This search asks which share of Na replaced by Li gives NaI (rock salt) a volume per atom of 25.5 Å³, within 0.4 Å³. The calculations are done with PBEsol in Quantum ESPRESSO. Runs can be done at 0, 25, 75 and 100 %, but not at any setting in between or beyond.

At 75 %, the first result is 27.7 Å³. That is too high, and one run does not show which way to go, so a second run is made at 100 %. It gives 25.7 Å³. That falls close enough to 25.5 Å³, and the search is done.